Search for a specific band gap among crystals that contain aluminium

Among 12 crystals that contain aluminium, I looked for one with a band gap of 3.71 eV (within 0.09 eV), calculating candidates one by one with HSE06@PBE in GPAW. Structural relaxation was carried out separately, with PBE, prior to these calculations. The mean atomic mass is already known for all candidates:

```
candidate    structure  mean atomic mass (u)
GaAlP2           F-43m                    40
GaAlN2            Pmm2                    31
Al3Ga4InO12      P-3m1                    33
BaHfAl2O6       P4/mmm                    47
AlGa2BN4            Cm                    29
AlIn2P3           P3m1                    58
AlGa4Sb3P2          Cm                    73
AlGa2InP4         Aem2                    51
Al2O3           Pna2_1                    20
GaAlN2          P4/mmm                    31
HfAl2GeO6       P4/mmm                    40
GaAlN2        I4_1/amd                    31
```

Earlier results for crystals that contain aluminium show that those with a higher mean atomic mass mostly have a smaller band gap, and this is used to guide the choice of candidates.

For the first candidate, AlGa2InP4, the band gap comes out as 2.34 eV.

Since the result is below the target, I chose a crystal with a lower mean atomic mass, namely GaAlP2 (40 u), which gave 2.28 eV.

The rule of thumb failed for GaAlP2, whose result lies further from the target. Clearly the mean atomic mass is not the only influence. Since the result is below the target, I chose a crystal with a lower mean atomic mass, namely AlGa2BN4 (29 u), which gave 3.94 eV.

That is too high, so the next candidate should have a higher mean atomic mass: GaAlN2 (Pmm2), at 31 u. It gave 3.67 eV.

With this result, the crystal sought has been found, after four runs.